Screening crystals of space group Cm for a target minimum direct gap

Here is how I searched 9 crystals of space group Cm for a minimum direct gap of 2.105 eV, within 0.200 eV. The runs used LAK in VASP 6.6.1, one candidate at a time. I didn't relax the structures with the method used here. They had been relaxed with PBEsol beforehand. Here are the candidates with their known mean atomic masses:

\begin{tabular}{lr}
\hline
candidate & mean atomic mass (u) \\
\hline
Zn3HgS4 & 66 \\
Al4SbAs2P & 51 \\
Al4GaBN6 & 23 \\
AlGaO3 & 29 \\
Si5Ge5PbC & 60 \\
Bi2Sb2Te3S3 & 114 \\
Si5GeSn2 & 56 \\
AlGa2InSe6 & 76 \\
Sc2GaIn3N6 & 49 \\
\hline
\end{tabular}

Earlier results for crystals of space group Cm show that those with a higher mean atomic mass mostly have a smaller minimum direct gap. I used that to pick the next candidate.

First up was AlGaO3. The result was 4.402 eV. Too high. Next was Zn3HgS4, with a higher mean atomic mass of 66 u. The result was 2.062 eV. This one fits, so I stopped here.